The question is which of 16 films with (010) faces has an ionisation energy of 6.764 eV, within 0.100 eV. To answer it, the ionisation energy is calculated with HSE06@PBE in GPAW 26.7.0, one candidate after the other. The crystal structures had been relaxed with PBEsol before these calculations.

Earlier calculations give the band gap for every candidate, as shown in the table.

| candidate | crystal structure | film | band gap (eV) |
|---|---|---|---|
| SiGe(010) | Imm2 | 5.9 Å, H-capped | 2.1 |
| PbSO3(010) | P2_1/m | 8.0 Å | 3.7 |
| Ge2N2O(010) | Cc | 10.8 Å | 3.2 |
| Ga5InP6(010) | Cm | 17.5 Å | 1.7 |
| MgZnO2(010) | Pmc2_1 | 16.8 Å | 3.4 |
| GaAgTeSe(010) | Cc | 12.9 Å | 1.9 |
| Al3Ga2As2P3(010) | Cm | 7.8 Å | 1.9 |
| AlHO2(010) | Pnma | 7.1 Å | 5.7 |
| Na2In3AgS6(010) | C2/m | 17.0 Å | 2.2 |
| Li2PdO2(010) | Immm | 5.7 Å | 3.0 |
| Al3SbAsP(010) | Cm | 8.2 Å | 1.7 |
| Cd2SnO4(010) | – | 10 Å, Cd at the surface | 2.0 |
| Pb3TeSe2(010) | P2_1/m | 8.8 Å | 1.4 |
| SiO2(010) | Cc | 8.7 Å | 3.7 |
| Si5Sn(010) | Imm2 | 11.9 Å, H-capped | 1.2 |
| Al2InAsP2(010) | Imm2 | 12.0 Å | 1.4 |

The choice here is guided by earlier results for films with (010) faces: a larger band gap mostly comes with a higher ionisation energy.

1. First in line is Pb3TeSe2(010), with a calculated value of 5.009 eV.
2. The result lies below the target. The next candidate therefore has a larger band gap: MgZnO2(010), at 3.4 eV, which gives 6.667 eV.

That matches the target of 6.764 eV, so this is the crystal that was sought.